The share of Sr replaced by Mg is sought at which the longitudinal speed of sound of SrO (rock salt) comes to 6.276 km/s, to within 0.100 km/s. Runs use rigid-ion Morse with LAMMPS 22 Jul 2025. Calculations are available only at 0, 25, 50 and 75 %.

The search begins at 0 % with a result of 5.102 km/s. Because the first run, at the end of the range, gave too low a value, all remaining candidates lie on one side. The next is 50 %, with a result of 6.285 km/s. The result lies within the tolerance, and the search stops here.